This search looks for the biaxial strain in the (0001) plane that brings the density of AlFe2BiO6 (R3) to 6.55 g/cm³, with a tolerance of 0.01 g/cm³, using PET-OMat-S calculations run in UPET. The available settings for this search are -2.4, -1.6, -0.8 and 0 %, so the answer has to be taken from these alone.

Starting at -0.8 %, we obtain 6.50 g/cm³. Because stretching a crystal usually lowers its density, a result that is too low tells us which side of the range to try next. We therefore choose -1.6 % and obtain 6.55 g/cm³. This is within the tolerance of the target, so the search ends here.